Which of 14 crystals of space group R-3m has an effective hole mass of 0.799 mₑ, within 0.050 mₑ? We calculated the effective hole mass with r2SCAN in GPAW, one candidate at a time.

Values of the band gap from earlier calculations are collected for all candidates in the following table.

```
candidate    band gap (eV)
NaTaN2               1.653
La4HfTi3O14          3.402
CaP2C                0.957
Y4Hf3SnO14           4.216
NaN3                 4.498
K2LiLuCl6            5.736
ZnSiN2               2.882
KICl2                2.347
Ba2MgB2O6            5.532
RbICl2               2.352
LaTlS2               2.320
CaSnN2               0.588
CsICl2               2.545
GaInN2               1.038
```

The choice of candidates was guided by earlier results for crystals of space group R-3m, in which a larger band gap mostly goes with a larger effective hole mass. The search started with RbICl2, whose effective hole mass comes out as 1.338 mₑ. As the result exceeds the target, we turned to a crystal with a smaller band gap, namely CaSnN2 (0.588 eV), which yields 0.820 mₑ. This agrees with the target of 0.799 mₑ within the tolerance, so this crystal is the one sought, identified after two runs.